I tried to determine the pressure at which YAl5N6 (P-3m1) reaches a lattice parameter c of 14.52 Å, allowing a deviation of 0.01 Å. All runs were done with r2SCAN in GPAW. I could only run the calculations at 0, 4, 8 and 12 GPa.

For a starting point I chose 0 GPa. This gave 14.59 Å.

The value so far was too high. Since pressure usually shortens the lattice parameters, I moved to 4 GPa, which gave 14.52 Å. Because this result is within the tolerance of the target, I did not need any further runs.